# Reaching a target density in Si2Ge3Sn2C (R3m) by varying the pressure

The question: at which pressure does the density of Si2Ge3Sn2C (R3m) reach 5.071 g/cm³, within 0.010 g/cm³? Calculations with PBEsol in VASP 6.6.1 answer it. Runs are available only at 0, 1, 2 and 3 GPa.

The first run, at 0 GPa, gives 4.994 g/cm³. So far the value is too low. We know that pressure raises the density. The search therefore moves to 2 GPa. The result is 5.136 g/cm³.

A linear estimate from the last two runs points to about 1.1 GPa. The closest setting we can use is 1 GPa. The result there is 5.066 g/cm³. With 5.066 g/cm³ at 1 GPa, the target of 5.071 g/cm³ is met. The search ends after three runs.